For ScIn3O6 (R3), the biaxial strain in the (0001) plane is varied until the volume per atom comes to 13.35 Å³, within 0.03 Å³. The calculations use PET-OMat-S in UPET. Runs are possible at -1.5, 0, +1.5 and +3 % only.

At 0 %, the result is 12.95 Å³. The search moves to +1.5 %, because the value is too low and stretching a crystal usually gives it more volume. At +1.5 % the result is 13.14 Å³. A straight line through the last two runs reaches the target at about +3.2 %. The nearest available setting is +3 %, which gives 13.36 Å³. That meets the target of 13.35 Å³. Search complete.